The question is which of 12 crystals of space group P3m1 has an effective hole mass of 0.52 mₑ, within 0.05 mₑ. The effective hole mass is calculated with mBJ in VASP, one candidate at a time. All structures used here had previously been relaxed with r2SCAN.

The band gap of each candidate, known from earlier calculations, is listed below.

| candidate | band gap (eV) |
|---|---|
| Cd4Te2SeS | 1.34 |
| Mg4SiGeO8 | 6.39 |
| ZnHgTeSe | 0.52 |
| Mg2ZnO3 | 3.79 |
| Mg2Hg2SeS3 | 1.52 |
| AlGaInAs3 | 1.03 |
| AlGa4InN6 | 1.88 |
| Zn4Te2SeS | 1.77 |
| Al2GaB3N6 | 4.60 |
| AlGaInSb3 | 0.49 |
| Zn4CdS5 | 2.81 |
| CdZnS2 | 2.62 |

In crystals of space group P3m1, as earlier results show, the effective hole mass mostly rises with the band gap, being larger where the band gap is larger, and the choice follows this.

For CdZnS2, the first candidate, the effective hole mass comes out as 0.85 mₑ.

Since the result lies above the target, the next candidate should have a smaller band gap. The choice is AlGa4InN6 (1.88 eV), giving 0.85 mₑ.

Too high. Moving to a smaller band gap, the next candidate is Cd4Te2SeS (1.34 eV), which gives 0.42 mₑ.

A linear estimate from the last two results places the target near a band gap of 1.47 eV. The closest remaining candidate is Mg2Hg2SeS3 (1.52 eV), which gives 0.50 mₑ.

This crystal matches the target, and the search ends here.